# Looking among crystals that contain phosphorus for one with a given band gap

Among 12 crystals that contain phosphorus, I looked for one with a band gap of 0.69 eV (within 0.06 eV), calculating the candidates one after another with PBEsol+D3(BJ) in GPAW 26.7.0. The crystal structures were relaxed beforehand with PBEsol. The mean atomic mass, known beforehand for all candidates, is given in the table below.

```
candidate      structure  mean atomic mass (u)
Ga3In3Sb3As2P         Pm                  91.6
CaZn2P2            P-3m1                  46.6
AlGaSbP             P3m1                  62.4
CuHg2P              Cmcm                 123.9
Ga2In4Sb2AsP3         Cm                  84.2
Al3P2N            Cmc2_1                  26.2
Ga2InAsP2           Imm2                  65.2
B3Sb2P              P3m1                  51.2
Ga2SbAsP2           Imm2                  66.3
AlGaAsP              R3m                  50.7
Al3InP4               Pm                  40.0
Al2Ga2SbP3            Pm                  51.0
```

Since earlier results for crystals that contain phosphorus show that a higher mean atomic mass mostly comes with a smaller band gap, that relation is used to decide which candidate to try.

For the first candidate, AlGaSbP, the calculated band gap is 0.00 eV. Being too low, this calls for a candidate with a mean atomic mass that is lower. Al3InP4, at 40.0 u, gives 1.45 eV. Drawing a straight line through the two most recent results suggests a mean atomic mass near 51.7 u, so the next candidate is B3Sb2P, with 51.2 u, which yields 0.41 eV. Following a linear estimate based on the last two results, a mean atomic mass near 48.2 u should hit the target. Among the candidates left, CaZn2P2 (46.6 u) is nearest and gives 0.73 eV. This is the crystal we were looking for, so the search stops here.